Search among crystals that contain chlorine for a target maximum zone-centre phonon frequency without LO shift

This search runs through 9 crystals that contain chlorine one at a time, calculating the maximum zone-centre phonon frequency without LO shift with PBEsol in VASP, until one gives 230.6 cm⁻¹ within 4.0 cm⁻¹.

From earlier calculations, the mean nearest-neighbour distance is known for each candidate. The values are:

```
candidate             mean nearest-neighbour distance (Å)
LaSc2S4Cl (P4/mmm)                                  2.528
Na3Cl2F (I4/mmm)                                    2.480
CaMgCl4 (P4/mmm)                                    2.772
LiTlCl3 (Fm-3m)                                     2.868
Cs2LiLaCl6 (Fm-3m)                                  2.809
K3Mo2ClO7 (P6_3/mmc)                                2.120
Rb2NbCl6 (Fm-3m)                                    2.647
CaCl2 (rutile)                                      2.720
Cs2AgSbCl6 (Fm-3m)                                  2.859
```

Earlier results for crystals that contain chlorine show that those with a larger mean nearest-neighbour distance mostly have a lower maximum zone-centre phonon frequency without LO shift. This guides the choice of candidates.

The calculation for K3Mo2ClO7 comes first and yields 967.9 cm⁻¹. Above target, so the next candidate is LiTlCl3, with a larger mean nearest-neighbour distance of 2.868 Å. It gives 233.3 cm⁻¹. The crystal meets the criterion, so no further candidate is needed. Total: two runs.